Setting the biaxial strain in the (0001) plane to reach a chosen strain normal to the plane in InGaZnO4 (R3m)

The task is to set the biaxial strain in the (0001) plane so that the strain normal to the plane of InGaZnO4 (R3m) is 1.07 %, give or take 0.10 %. We use PET-OMAD-S calculations in UPET 0.3.1. The runs are limited to -1.5, -0.75, +0.75 and +1.5 %.

The first result, at +0.75 %, is -0.70 %. The result was too low, so the setting had to change. From physics, a crystal that is stretched in a plane usually gets thinner across it. This points to -1.5 %, which gave 1.46 %.

The last two runs give a linear estimate of about -1.09 %. The nearest available setting is -0.75 %. It gives 0.74 %. Between -1.5 % and -0.75 % there is no other setting. The target of 1.07 % lies between their results, but neither is within the tolerance. The closest is -0.75 %, with 0.74 %. A linear estimate gives about -1.09 %.